Goal for GeC (wurtzite): find the pressure at which its density reaches 5.96 g/cm³, within 0.01 g/cm³. We calculate this with TPSS in VASP 6.6.1. The available settings are limited to 0, 1.5, 3 and 4.5 GPa, and the answer must be sought among these.

Starting point 0 GPa, result 5.91 g/cm³. The value so far is too low. Since pressure raises the density, the next run uses 3 GPa, which gives 6.01 g/cm³.

From a straight line through the two latest results, the target should be near 1.5 GPa. At 1.5 GPa, the closest option, the result is 5.96 g/cm³. Close enough to 5.96 g/cm³, so we're done.